Among 13 crystals that contain gallium, I look for one with a band gap of 1.32 eV, within 0.10 eV, calculating one candidate at a time with HSE03 in the unnamed plane-wave code. The structures come from an earlier relaxation with PBE, not with the method used here. The mean atomic mass is known for all candidates, as listed below.

| candidate | structure | mean atomic mass (u) |
|---|---|---|
| Ga3In3B2N8 | Cm | 43.0 |
| GaAs | zinc blende | 72.3 |
| Mn3GaN | Pm-3m | 49.7 |
| GaBP2 | P3m1 | 35.6 |
| GaInN2 | R-3m | 53.1 |
| AlGa7Sb6N2 | R3m | 79.6 |
| Ti2GaCuS6 | P4/mmm | 42.1 |
| ScAlGa2N4 | P-42m | 33.4 |
| ScGaInSb3 | I4mm | 99.1 |
| Ga3As2P | Imm2 | 65.0 |
| AlGa2N3 | R3 | 34.7 |
| GaInCdSe4 | I-4 | 87.5 |
| YAl3Ga2N6 | P3m1 | 32.8 |

I let earlier results for crystals that contain gallium guide the choice. In those, the band gap is mostly smaller where the mean atomic mass is higher.

GaAs goes first, at 0.86 eV. Since the result lies below the target, I pick Ga3As2P, whose mean atomic mass is lower at 65.0 u. It gives 1.30 eV. That is within the tolerance, so this is the crystal the search was for.